Runs with PBEsol in VASP determine at which pressure the volume per atom of NaTlO2 (R-3m) comes to 13.030 Å³, within 0.030 Å³. The available settings are limited to 0, 1.5, 3 and 4.5 GPa.

At 0 GPa the result is 13.488 Å³. So far the result is too high, and because pressure lowers the volume per atom, the search moves to 1.5 GPa: 13.254 Å³. A linear estimate through the last two results gives about 2.9 GPa. Nearest available is 3 GPa: 13.036 Å³. This meets the target within the tolerance. The search ends after three runs.